Our goal is a minimum direct gap of 1.36 eV, within 0.07 eV, and the candidates are 13 crystals that contain selenium. Each is calculated separately with PBEsol using SIESTA. It should be kept in mind that the geometries come from a prior relaxation with HSE06.

The following table gives the known mean atomic mass of each candidate.

| candidate | structure | mean atomic mass (u) |
|---|---|---|
| CuBSe2 | I-42d | 58.07 |
| ScAgSeS | R3m | 65.96 |
| HfCu2Se3 | C2/m | 90.42 |
| Zr2Hf2SeS7 | Cm | 70.23 |
| Mg6Se5S | C2/m | 47.73 |
| Sr5TeSe4 | I4/m | 88.16 |
| Zn4CdSe3S2 | R3m | 67.50 |
| MgZnSe2 | I-42d | 61.91 |
| Pb5Te3Se2 | R-3m | 157.67 |
| Zn3Hg2Se5 | Imm2 | 99.22 |
| AlAgSe2 | I-42d | 73.20 |
| Ag2SiSe3 | Cmc2_1 | 80.12 |
| YBiSeO2 | Cmcm | 81.77 |

In earlier results for crystals that contain selenium, a higher mean atomic mass has mostly been accompanied by a smaller minimum direct gap. We use this trend to decide which of the candidates to examine. The search begins with CuBSe2, which yields 1.67 eV. Being above the target, the result points toward a higher mean atomic mass, so we calculate Zr2Hf2SeS7 (70.23 u) and find 0.30 eV. The linear estimate based on the two most recent results is a mean atomic mass of about 60.82 u. MgZnSe2 comes closest among the remaining crystals, at 61.91 u, and gives 2.00 eV. Drawing a straight line through the two latest results, we expect the target near a mean atomic mass of 65.04 u. The closest remaining candidate is ScAgSeS (65.96 u), which yields 1.55 eV. Because the last value is too high, the next candidate should have a higher mean atomic mass. Zn4CdSe3S2, at 67.50 u, is chosen and yields 1.31 eV. With that, the search is over, since this crystal matches the target within the tolerance after five runs.